### A search among crystals of space group P4/mmm for a given elastic constant C13

This search covers 16 crystals of space group P4/mmm. We seek an elastic constant C13 of 224.70 GPa within 5.00 GPa. Each candidate is calculated in turn with PBEsol in the unnamed code.

Earlier calculations give the formation energy of each candidate:

\begin{tabular}{lr}
\hline
candidate & formation energy (eV/atom) \\
\hline
AgRu3 & 0.3620 \\
CrMoC2 & 0.1050 \\
Ca2ZrTiO6 & -3.1639 \\
Ti2NiMo & -0.2872 \\
TaAl2Rh & -0.4594 \\
TaAl3Ni2 & -0.5363 \\
GaNi5P & -0.4956 \\
Li5HfAs2N & -0.7816 \\
CuRu3 & 0.2381 \\
Ba2HfNbO6 & -3.1742 \\
Be2PtRu & -0.4866 \\
TaAl5CuW & -0.1522 \\
Al5Fe3 & -0.3713 \\
NiPd & 0.0406 \\
ScGaN2 & -1.0213 \\
ZnAgPt2 & -0.2258 \\
\hline
\end{tabular}

This trend holds for crystals of space group P4/mmm in earlier results: a higher formation energy mostly means a higher elastic constant C13. It guides the next choice. For Ti2NiMo, the first candidate, the elastic constant C13 is 112.90 GPa. Since this is too low, a crystal with a higher formation energy is taken next: CuRu3, with a formation energy of 0.2381 eV/atom, which gives 225.22 GPa. This crystal matches the target of 224.70 GPa. No further candidates are needed.